## Adjusting the biaxial strain in the (001) plane to set the density of CsAuBr3 (I4/mmm)

In this section, the biaxial strain in the (001) plane was sought at which the density of CsAuBr3 (I4/mmm) reached 5.615 g/cm³ to within 0.010 g/cm³. The runs were made with MACE-MPA-0+D3(BJ) in MACE 0.3.16. Only the settings -2.4, -1.6, -0.8 and 0 % were open to calculation.

The value obtained in the first run, at 0 %, was 5.442 g/cm³. The value obtained so far was too low. Since stretching a crystal usually lowers its density, the next run used -1.6 %, which gave 5.618 g/cm³.

With this value inside the tolerance, the search was complete after two runs. An interpolation between the runs placed a value of exactly 5.615 g/cm³ at about -1.573 %.